At which biaxial strain in the (001) plane does the electronic permittivity of B4PN3 (Cm) reach 6.84, within 0.01? Calculations with PBEsol in Quantum ESPRESSO 7.5 answer this. Calculations can be run at -1.5, -0.75, 0, +0.75 and +1.5 % only.

First run at 0 %: 6.79. The result lies below the target, and a single run gives no direction. The run at +0.75 % gives 6.74.

A linear estimate through the last two results gives about -0.75 %. Nearest available is -0.75 %: 6.84. This is within the tolerance. The search is complete after three runs.